Searching among crystals of space group Imm2 that contain nitrogen for a chosen formation energy

We look for a crystal with a formation energy of -0.9357 eV/atom, within 0.0300 eV/atom, among 8 crystals of space group Imm2 that contain nitrogen, calculating one candidate after another with rev-vdW-DF2 in VASP. Here are the candidates alongside their mean nearest-neighbour distance, as found in earlier calculations.

<table>
<tr><th>candidate</th><th>mean nearest-neighbour distance (Å)</th></tr>
<tr><td>AlB3PN3</td><td>1.551</td></tr>
<tr><td>GaB7N8</td><td>1.483</td></tr>
<tr><td>GaB3N4</td><td>1.508</td></tr>
<tr><td>B4PN3</td><td>1.508</td></tr>
<tr><td>InB7N8</td><td>1.504</td></tr>
<tr><td>B4P3N</td><td>1.643</td></tr>
<tr><td>AlB7N8</td><td>1.479</td></tr>
<tr><td>B2SbN</td><td>1.637</td></tr>
</table>

Previous results for crystals of space group Imm2 that contain nitrogen suggest a useful rule: where the mean nearest-neighbour distance is larger, the formation energy is mostly higher too. The search makes use of this. Beginning with GaB3N4, we obtain a formation energy of -0.6862 eV/atom. Too high, so we turn to a smaller mean nearest-neighbour distance, choosing AlB7N8 (1.479 Å), which gives -1.0817 eV/atom. A straight line through the last two points suggests a mean nearest-neighbour distance near 1.490 Å. Of those left, GaB7N8 (1.483 Å) comes closest, and yields -0.9416 eV/atom. This crystal is the one the search set out to find.